Which of 13 crystals of space group P1 has a band gap of 2.37 eV, within 0.10 eV? We answer this by calculating the band gap with PBE in Quantum ESPRESSO, one candidate after the other. We start from the mean nearest-neighbour distance of the candidates, taken from earlier calculations and collected in the table below.

\begin{tabular}{lr}
\hline
candidate & mean nearest-neighbour distance (Å) \\
\hline
HfZn4Si2GeN8 & 1.8666 \\
Cd5Hg3Te6SeS & 2.7525 \\
Rb & 4.8897 \\
LaYTa2O8 & 2.0480 \\
Si3GeN4O2 & 1.6922 \\
Mg3ZnSi4N8 & 1.8347 \\
Na2BiSbO4 & 2.1364 \\
TiSi2GeN4O2 & 1.7270 \\
MgSiGeSnN4 & 1.9042 \\
Al2In4As5P & 2.5091 \\
TaNb2VO10 & 1.8155 \\
Al7Sb2As2P3 & 2.4478 \\
HfSi2GeN4O2 & 1.7431 \\
\hline
\end{tabular}

The search is guided by a trend seen in earlier results for crystals of space group P1. Those with a larger mean nearest-neighbour distance mostly have a smaller band gap.

The search begins with Cd5Hg3Te6SeS, whose band gap is 0.00 eV.

Since the value is too low, we pick Si3GeN4O2, whose mean nearest-neighbour distance is smaller at 1.6922 Å. The calculation gives 4.09 eV.

The linear estimate from the last two results is a mean nearest-neighbour distance of about 2.1381 Å. We take Na2BiSbO4, the nearest candidate left with 2.1364 Å, and obtain 1.29 eV.

From a straight line through the last two points, the target should lie near a mean nearest-neighbour distance of 1.9651 Å. Among the remaining candidates, MgSiGeSnN4 (1.9042 Å) is closest, and it yields 1.63 eV.

The target lies above this result, so the search continues with HfSi2GeN4O2, which has a smaller mean nearest-neighbour distance of 1.7431 Å. It yields 3.72 eV.

Too high, so we choose a larger mean nearest-neighbour distance. The next candidate is HfZn4Si2GeN8 (1.8666 Å), which gives 2.37 eV.

This crystal therefore meets the target of 2.37 eV, and the search is complete after six runs.